Target: an ionisation energy of 5.9 eV, within 0.1 eV, from a pool of 9 single layers. Each run covers one candidate, using rSCAN in VASP 6.6.1. The structures had been relaxed beforehand with PBE+D3(BJ).

The table below lists the band gap for each candidate, as known from earlier calculations.

| candidate | band gap (eV) |
|---|---|
| Sb2Te3 | 0.95 |
| Bi2Te2Se | 1.18 |
| BiSbTe2Se | 1.00 |
| ZrS2 | 1.40 |
| Sn2Se3S | 1.04 |
| Sb2Se3 | 1.04 |
| TiPbBr6 | 1.68 |
| MnBi2Te4 | 1.03 |
| SnS2 | 1.88 |

Among single layers, a larger band gap has mostly gone with a higher ionisation energy in earlier results, and the search uses this as a guide.

The first candidate is SnS2, with an ionisation energy of 7.1 eV.

Too high. Moving to a smaller band gap, we try ZrS2 (1.40 eV) and get 6.8 eV.

Above target, so we choose a smaller band gap. Sb2Te3 (0.95 eV) gives 5.0 eV.

A straight line through the last two results puts the target at a band gap of about 1.18 eV. Of the candidates left, Bi2Te2Se comes nearest with 1.18 eV, and it gives 5.6 eV.

A band gap between 1.18 eV and 1.40 eV is what the results so far and the search rule ask for. None of the untried candidates has one, so the search closes without a hit. The nearest value was 5.6 eV, for Bi2Te2Se.